Screening crystals of space group R-3m for a target transverse speed of sound

This section searches 13 crystals of space group R-3m for one with a transverse speed of sound of 1.9 km/s, within 0.2 km/s, calculating one candidate at a time with PBEsol in VASP 6.6.1. The table below lists the mean nearest-neighbour distance of each candidate, taken from earlier calculations.

| candidate | mean nearest-neighbour distance (Å) |
|---|---|
| ZrTa2B6 | 2.008 |
| ZnAg | 2.746 |
| InAuS2 | 2.353 |
| NaSbSe2 | 2.904 |
| NaAgBr2 | 2.876 |
| TiNiSi4 | 2.353 |
| ZrV2B6 | 1.946 |
| LuZrN2 | 2.295 |
| Hf3Ge3N8 | 1.971 |
| ZrNb2B6 | 2.010 |
| YSc2InN4 | 2.284 |
| HfNbSi2 | 2.578 |
| NaTaN2 | 2.200 |

For crystals of space group R-3m, earlier results point to a trend: a larger mean nearest-neighbour distance mostly comes with a lower transverse speed of sound. The choice of candidates follows it.

For YSc2InN4, the first candidate, the result is 4.5 km/s. This is too high, so a crystal with a larger mean nearest-neighbour distance comes next: NaAgBr2, whose mean nearest-neighbour distance is 2.876 Å. It gives 1.5 km/s. The last two results, joined by a straight line, point to a mean nearest-neighbour distance of about 2.797 Å. Taking ZnAg (2.746 Å), the closest remaining, gives 1.8 km/s. After three runs, ZnAg gives 1.8 km/s, which meets the target.